The question is at which pressure the density of NiPtSi (half-Heusler) reaches 11.39 g/cm³, within 0.03 g/cm³. Calculations with LDA in SIESTA 5.4.2 answer it. The set of accessible settings is limited to 0, 2.5, 5 and 10 GPa.

Run 1: 0 GPa. Result: 11.15 g/cm³.

The current value is too low. It is known that pressure raises the density. The next setting is chosen on that basis. The run uses 2.5 GPa. It gives 11.28 g/cm³.

A linear estimate from the last two runs gives about 4.6 GPa. The closest setting available is 5 GPa. The run there gives 11.41 g/cm³.

The tolerance is met. The search concludes with three runs in total.